Target: a band gap of 2.292 eV, within 0.100 eV, among 9 crystals of space group Cm. Each candidate is calculated with B3LYP in VASP, one after the other. These calculations start from structures relaxed with another method, PBEsol.

Already known for every candidate is the mean atomic mass, listed here:

```
candidate   mean atomic mass (u)
Y2ScAlGaN5                  39.0
ZrHfTi2O8                   41.1
Al4InSb5                    83.2
Sc2AlInN4                   36.0
ZnCd4Te5                   115.3
MgZnCd2O4                   47.3
Sc4AlInN6                   33.8
Sc3AlGa2N6                  32.1
GaInO3                      46.5
```

Among crystals of space group Cm, a higher mean atomic mass mostly goes with a smaller band gap, according to earlier results. This guides the choice of candidates. Calculation of Sc2AlInN4 comes first and gives 2.908 eV. The result lies above the target. Next is MgZnCd2O4, whose mean atomic mass of 47.3 u is higher, and the calculation gives 2.277 eV. This crystal is the one that was looked for, and the search ends after two runs.